## Finding a crystal with a chosen band gap among crystals that contain zinc

Among 13 crystals that contain zinc, one with a band gap of 1.101 eV is wanted, to within 0.100 eV. The band gap is obtained for each candidate in turn with r2SCAN, using VASP. For every candidate, the mean atomic mass is known in advance:

| candidate | structure | mean atomic mass (u) |
|---|---|---|
| ErZn | CsCl type | 116.32 |
| MgZnO2 | P-3m1 | 30.42 |
| CaZn2P2 | P-3m1 | 46.56 |
| ZnCd5O6 | P-6m2 | 60.29 |
| TiZnO3 | I4/mcm | 32.25 |
| Mg2ZnHgO4 | P4mm | 47.32 |
| YNbZn2O6 | Cc | 40.86 |
| Mg2Zn2SiSnO8 | C2/m | 32.44 |
| Zn3P2 | Ia-3 | 51.62 |
| ZnCu3SiSn3P8 | C2 | 55.50 |
| Zn3Sb2P4 | P-43m | 62.62 |
| Zn2Sn2TeSe3 | P4/mmm | 91.59 |
| ZnCd2HgS4 | Pc | 77.38 |

For crystals that contain zinc, previous results indicate that the mean atomic mass and the band gap tend to move in opposite directions, a higher mean atomic mass mostly accompanying a smaller band gap. The next candidate is chosen with this in mind. Beginning with MgZnO2, the result is 2.604 eV. This is too high, so the next candidate has a higher mean atomic mass: ZnCd5O6, with 60.29 u. It gives 0.000 eV. On a straight line through the two latest results, the target corresponds to a mean atomic mass of about 47.66 u. Among the remaining candidates Mg2ZnHgO4 is nearest, with 47.32 u. Its value is 0.000 eV. Too low, so the search moves to a lower mean atomic mass. TiZnO3, at 32.25 u, yields 2.094 eV. A linear estimate based on the last two results puts the required mean atomic mass at about 39.40 u. The nearest candidate left is YNbZn2O6, with 40.86 u, and the calculation gives 3.503 eV. This goes against the rule of thumb: YNbZn2O6 lies further from the target, showing that mean atomic mass is not the whole story. The search goes on. Since the result exceeds the target, CaZn2P2 is chosen next for its higher mean atomic mass of 46.56 u. Its value is 1.118 eV. This is the crystal sought, as its value is close enough to 1.101 eV.